We look among 10 crystals of space group P2/m for one with a formation energy of -0.7723 eV/atom, within 0.0900 eV/atom. Each candidate is calculated separately with SevenNet-0 in SevenNet 0.13.0. The mean atomic mass is already known for every candidate and is listed below.

| candidate | mean atomic mass (u) |
|---|---|
| Si3SnO8 | 27.6 |
| ZrTi3O8 | 30.2 |
| TiIrRu2O8 | 47.5 |
| AlInCu2O4 | 41.6 |
| Mg3HgO4 | 42.2 |
| HfMo3N4 | 65.3 |
| FeNi2Pt | 92.1 |
| CrMoSe2C2 | 55.0 |
| Hf4Ta3NbRe4 | 174.5 |
| Mg2ZnCd3S6 | 53.6 |

For crystals of space group P2/m, earlier results suggest a simple rule: a higher mean atomic mass usually means a higher formation energy. We let this rule steer the search.

The first candidate is AlInCu2O4, and its formation energy comes out as -1.5778 eV/atom.

With the value too low, the next choice is HfMo3N4, which has a higher mean atomic mass of 65.3 u and gives -0.7182 eV/atom.

This is the crystal that meets the target of -0.7723 eV/atom, so the search is complete.